Goal: among 13 crystals of three elements, find one whose transverse speed of sound is 4.827 km/s, allowing 0.080 km/s either way. We run PET-OMat-S in UPET for one candidate at a time. Here is the volume per atom of each candidate, taken from earlier calculations.

```
candidate             volume per atom (Å³)
ZrWN2 (P-3m1)                       11.181
Sn3Se2S (Immm)                      26.846
NbCoSi2 (Pmmm)                      13.377
SrPH (R3m)                          21.042
Al5NiRu (R3m)                       14.686
TaNbRu6 (P4/mmm)                    14.812
Fe2NiPt (Cmmm)                      12.717
Ge2SiN4 (Cc)                        10.990
LuYFe4 (F-43m)                      15.397
Cd3CoS4 (Amm2)                      24.019
TiCoP (half-Heusler)                13.460
GaFeCo2 (Heusler)                   11.698
TiGa5Cu2 (I4/mmm)                   14.845
```

To choose among the candidates, we lean on earlier results for crystals of three elements. In those, a larger volume per atom mostly came with a lower transverse speed of sound.

First up is LuYFe4, with a transverse speed of sound of 2.245 km/s.

To bring the value up, we choose a crystal with a smaller volume per atom, namely Ge2SiN4 (10.990 Å³). The result is 4.843 km/s.

The result falls inside the tolerance, so this crystal is the one we were after.